Finding a crystal with a set band gap among crystals of four elements

The task is to find which of 13 crystals of four elements has a band gap of 1.848 eV, within 0.080 eV. The band gap is calculated for one candidate at a time, with HSE06 in PySCF. The crystal structures had been relaxed with r2SCAN before these calculations. The following table gives the mean atomic mass of each candidate, known beforehand.

```json
[
  {"candidate": "HfSnTe2Se2", "structure": "C2", "mean atomic mass (u)": 118.4},
  {"candidate": "K4Ag2AsP", "structure": "Amm2", "mean atomic mass (u)": 59.8},
  {"candidate": "Al2Ga2PN3", "structure": "Pm", "mean atomic mass (u)": 33.3},
  {"candidate": "Ge2Sn2TeSe3", "structure": "P4/mmm", "mean atomic mass (u)": 93.4},
  {"candidate": "ScGa2BN4", "structure": "P3m1", "mean atomic mass (u)": 31.4},
  {"candidate": "CdCu2GeTe4", "structure": "I-42m", "mean atomic mass (u)": 102.8},
  {"candidate": "Ga2In2Sb3As", "structure": "Pm", "mean atomic mass (u)": 101.2},
  {"candidate": "SiSnPb2As4", "structure": "I-4", "mean atomic mass (u)": 107.6},
  {"candidate": "AlGa3PN3", "structure": "Pm", "mean atomic mass (u)": 38.6},
  {"candidate": "VCu3Se2S2", "structure": "Cmm2", "mean atomic mass (u)": 58.0},
  {"candidate": "AlGa2InSb4", "structure": "Pmm2", "mean atomic mass (u)": 96.0},
  {"candidate": "VCu3Se3S", "structure": "R3m", "mean atomic mass (u)": 63.8},
  {"candidate": "AlInBiP", "structure": "P3m1", "mean atomic mass (u)": 95.4}
]
```

Within crystals of four elements, the band gap is mostly smaller where the mean atomic mass is higher. This rule from earlier results directs the search.

1. Candidate 1 is SiSnPb2As4, with a band gap of 0.390 eV.
2. This result is too low. A crystal with a lower mean atomic mass is therefore next. This is VCu3Se2S2, with a mean atomic mass of 58.0 u. It gives 1.879 eV.

The result matches the target of 1.848 eV within the tolerance. The search ends with this crystal.